**A search over crystals of space group I-4m2 that contain arsenic for a chosen Debye temperature**

Our goal is a crystal with a Debye temperature of 291.6 K, within 7.0 K, among 13 crystals of space group I-4m2 that contain arsenic. With PBEsol in VASP, we calculate one candidate at a time until we find one. For every candidate the volume per atom is known from earlier calculations, and the table below summarises these values.

| candidate | volume per atom (Å³) |
|---|---|
| Al5As3P2 | 21.899 |
| AlIn2SbAs2 | 28.234 |
| Al2BSb2As | 23.242 |
| Ga3As2P | 21.798 |
| Al2GaSb2As | 26.844 |
| Ga3SbAs2 | 24.588 |
| Al8Sb4As3P | 25.635 |
| AlGa2As2P | 21.866 |
| Al2InSb2As | 28.642 |
| In2BAs2P | 21.868 |
| In3As2P | 27.278 |
| Al3As2P | 22.073 |
| Lu2VAsO8 | 12.685 |

Among crystals of space group I-4m2 that contain arsenic, earlier results show that the Debye temperature is mostly lower when the volume per atom is larger, which gives us a sensible order in which to test the candidates.

1. We begin the search with Al5As3P2, obtaining a Debye temperature of 428.4 K.
2. Too high. A crystal with a larger volume per atom should bring us closer, so we try AlIn2SbAs2 with 28.234 Å³, which gives 245.3 K.
3. From the last two results, a linear estimate gives a volume per atom of roughly 26.632 Å³. Among the candidates left, Al2GaSb2As is nearest with 26.844 Å³. The result is 295.3 K.

This is the crystal we wanted, found after three runs.